At which biaxial strain in the (110) plane does the mean nearest-neighbour distance of ZnAl2Se4 (I-42m) reach 2.4274 Å, within 0.0010 Å? Calculations with r2SCAN in the unnamed code answer this. The calculations are limited to -2, -1, 0, +1 and +2 %.

First result: 2.4082 Å, at −1 %. So far the result is too low, and stretching a crystal usually moves its atoms apart. The search therefore moves to 0 %, with 2.4165 Å. A linear estimate from the last two runs puts the target at about +1.3 %, so we run the closest setting, +1 %, and get 2.4219 Å. A straight line through the last two runs reaches the target near +2.0 %. The nearest available setting, +2 %, gives 2.4274 Å. The result is within tolerance, which ends the search after four runs.